### Adjusting biaxial strain in the (0001) plane to reach a target density in NaSbO3 (R-3)

For NaSbO3 (R-3), the biaxial strain in the (0001) plane is varied until the density comes to 4.620 g/cm³ within 0.010 g/cm³, with each run calculated by PBE in VASP. The available settings are -1.2, 0, +1.2 and +2.4 %, and runs at settings in between are not possible.

The first run, at 0 %, gives 4.703 g/cm³. The value so far is too high. Because stretching a crystal usually lowers its density, the next run uses +1.2 %, which gives 4.621 g/cm³. With this result inside the tolerance, no further runs are needed.